We search 9 crystals of two elements for a basal-plane lattice thermal conductivity at 300 K of 79.9 W/(m K) within 5.0 W/(m K). The basal-plane lattice thermal conductivity at 300 K of each candidate is calculated separately with PET-MAD-S 1.6 in UPET 0.3.1.

For all candidates, the mean atomic mass is known in advance, as listed below.

| candidate | structure | mean atomic mass (u) |
|---|---|---|
| BeO | wurtzite | 12.51 |
| SiSe2 | I-42d | 62.01 |
| ScN | P6_3/mmc | 29.48 |
| SiO2 | I4_1/amd | 20.03 |
| Si3Ge | P-4m2 | 39.22 |
| GeC | R-3m | 42.32 |
| La2O3 | R-3 | 65.16 |
| La2O3 | R-3c | 65.16 |
| GeTe | R3m | 100.11 |

We rely on a trend found in earlier results for crystals of two elements. A higher mean atomic mass there mostly comes with a lower basal-plane lattice thermal conductivity at 300 K. This trend informs which candidate to try.

The first candidate is ScN, with a basal-plane lattice thermal conductivity at 300 K of 46.0 W/(m K).

The result is below the target. A lower mean atomic mass is chosen next: SiO2, with 20.03 u, which gives 79.0 W/(m K).

This crystal meets the target within the tolerance. The search is complete.